Which of 14 crystals of four elements has an elastic constant C12 of 132.34 GPa, within 5.00 GPa? The elastic constant C12 is calculated for one candidate at a time with MACE-MPA-0+D3(BJ) in MACE. Previous calculations supply the following values of mean nearest-neighbour distance:

| candidate | structure | mean nearest-neighbour distance (Å) |
|---|---|---|
| GaSbI3Cl3 | P3 | 2.582 |
| ScAlGa2N4 | P-42m | 1.939 |
| CuSiBiS | R3m | 2.307 |
| ZnCd2Te2S | P3m1 | 2.639 |
| Lu2GaInO6 | P-6m2 | 2.057 |
| LiMg2AlSe4 | I-42m | 2.456 |
| Sr2ZrPbO6 | Fm-3m | 2.260 |
| K2Hg2SbP | P-6m2 | 2.959 |
| Ba2SrTi3O9 | P3m1 | 2.063 |
| Ga8Te2Se3S3 | P3m1 | 2.445 |
| HfMnIrGe | F-43m | 2.693 |
| Lu2ScGaO6 | P-6m2 | 2.035 |
| Sc2Al2InN5 | R3m | 2.155 |
| Ga5SbAs2P2 | R3m | 2.413 |

Earlier results for crystals of four elements show that those with a larger mean nearest-neighbour distance mostly have a lower elastic constant C12. This guides the choice among the candidates.

First comes Ga8Te2Se3S3, whose elastic constant C12 is 21.66 GPa.

To raise the result, we choose ScAlGa2N4, whose mean nearest-neighbour distance of 1.939 Å is smaller. The calculation gives 144.19 GPa.

Based on a straight line through the last two values, the target lies at a mean nearest-neighbour distance of approximately 1.988 Å. The closest candidate not yet calculated is Lu2ScGaO6, at 2.035 Å, and its result is 134.51 GPa.

This crystal is therefore the one sought, and the search ends after three runs.